Search over biaxial strain in the (100) plane for a target density of NiRuSi2 (P2_1)

For NiRuSi2 (P2_1), the question was at which biaxial strain in the (100) plane its density would equal 7.54 g/cm³, within 0.01 g/cm³. It was answered with LDA calculations run in VASP. The calculations could be set up only at the following settings: -0.8, 0, +0.8 and +1.6 %.

A first run was made at 0 %, giving 7.61 g/cm³. The value so far was too high. Since stretching a crystal usually lowers its density, the next run used +1.6 %, which gave 7.48 g/cm³.

The straight line through the two latest points met the target at about +0.86 %. At +0.8 %, the nearest available setting, the result was 7.54 g/cm³. That value was close enough to 7.54 g/cm³, and the search stopped there, having taken three runs.

The table below gives the full list of runs described above, ordered as they were made.

```
strain (%)	density (g/cm³)
0	7.61
1.6	7.48
0.8	7.54
```